### The bulk modulus of crystals with the cubic perovskite structure and the choice of a crystal

Calculations with SevenNet-0+D3(BJ) in SevenNet 0.13.0 are used to find which of 11 crystals with the cubic perovskite structure has a bulk modulus of 74.17 GPa, within 7.00 GPa. They are made for one candidate at a time. We begin from the mean nearest-neighbour distance of the candidates, available from earlier calculations and listed below.

| candidate | mean nearest-neighbour distance (Å) |
|---|---|
| CsSrI3 | 3.4466 |
| BaLiH3 | 2.1372 |
| BaLiCl3 | 2.6322 |
| CsPbI3 | 3.4118 |
| BaLiF3 | 2.1761 |
| CsSnI3 | 3.3342 |
| YAlO3 | 1.9983 |
| KTaO3 | 2.1707 |
| CsBaI3 | 3.5705 |
| BaHfS3 | 2.6882 |
| BaSnO3 | 2.2528 |

Within crystals with the cubic perovskite structure, earlier results show a larger mean nearest-neighbour distance mostly paired with a lower bulk modulus, and this is what guides the choice here.

The search starts with CsSrI3. Its bulk modulus is 14.04 GPa. The result lies below the target. We therefore turn to a crystal with a smaller mean nearest-neighbour distance, namely BaHfS3 (2.6882 Å), and obtain 74.83 GPa. This crystal satisfies the search, which ends here after two runs.